Which biaxial strain in the (0001) plane yields a mean nearest-neighbour distance of 3.138 Å (within 0.001 Å) for CdPbTe2 (R-3m)? We answer with PBE calculations in CP2K. Only -0.5, 0, +0.5 and +1 % are available as settings for the runs.

At 0 %, the first calculation yields 3.140 Å. We know that stretching a crystal usually moves its atoms apart. With the current value too high, this points to −0.5 %, which yields 3.134 Å. The target 3.138 Å lies between the results for −0.5 % and 0 %, which are neighbouring settings, but neither result falls within the tolerance. The closest is 0 %, with 3.140 Å. A straight line between the two results reaches the target at about −0.17 %.